### Determination of the biaxial strain in the (001) plane that yields a prescribed strain normal to the plane in SiGeSn2O8 (Pm)

The biaxial strain in the (001) plane at which the strain normal to the plane of SiGeSn2O8 (Pm) reaches 1.397 %, within 0.100 %, is sought here by calculations with rigid-ion Morse in LAMMPS 22 Jul 2025. The settings considered here are restricted to -1.5, -0.75, +0.75 and +1.5 %.

The first run, at -0.75 %, yields 0.724 %. It is known that a crystal that is stretched in a plane usually gets thinner across it. With the current value too low, the calculation was therefore repeated at -1.5 %, which yielded 1.442 %. The result is therefore sufficiently close to the target of 1.397 %, and no further runs were needed.